The aim is to determine the thickness of a film with (101) faces for which FePt (P4/mmm) attains a work function of 5.135 eV, within a tolerance of 0.002 eV. The calculations are carried out in GPAW with PBEsol. Calculations are available only at the following settings: 4.4, 6.5, 8.7 and 10.9 Å.

A first calculation at 4.4 Å returns 4.912 eV. At the extreme setting used first, the value was too low. This leaves only the settings on one side to be tried. The run at 8.7 Å gives 5.139 eV. Between 4.4 Å and 8.7 Å the value passes through the target, so a run at 6.5 Å is made in that interval. It returns 5.134 eV. With this result inside the tolerance, the search is complete after three runs.